This protocol describes a search for the uniaxial strain along z at which the shortest interatomic distance of Al2Au (Fm-3m) equals 2.590 Å within 0.002 Å. All runs use PBEsol in the unnamed plane-wave code. In this protocol, the allowed settings are fixed to -3, -2, -1.5, -1, -0.5, 0, +0.5, +1.5, +2.5 and +3 %. Intermediate settings cannot be run.

The first run, at -3 %, gives 2.574 Å. Known from physics: stretching a crystal usually moves its atoms apart. With the current value too low, the search moves to -0.5 % and obtains 2.595 Å. A straight line through the last two runs reaches the target at about -1.10 %. The nearest available setting is -1 %, which gives 2.591 Å. With this, the target of 2.590 Å is met within the tolerance, and the search stops.